# Reaching a set effective electron mass in GaS (R-3m) by changing the biaxial strain in the (0001) plane

For GaS (R-3m), which biaxial strain in the (0001) plane brings the effective electron mass to 0.163 mₑ, within 0.003 mₑ? We calculate it with LDA, using the unnamed code. Only -2.4, -1.2, 0, +1.2 and +2.4 % are possible settings for a run here.

The first calculation is at +1.2 %, and it gives 0.172 mₑ.

This is above the target, and one run is not enough to know which way to move. At -1.2 % the result is 0.477 mₑ.

We stepped the wrong way, so we turn around to +2.4 %. The result is 0.157 mₑ.

Between +1.2 % and +2.4 %, which are neighbours, the result passes through 0.163 mₑ. Still, neither run is within the tolerance. We report +2.4 % as the closest, at 0.157 mₑ. A straight line between the two points gives about +1.9 % for the target.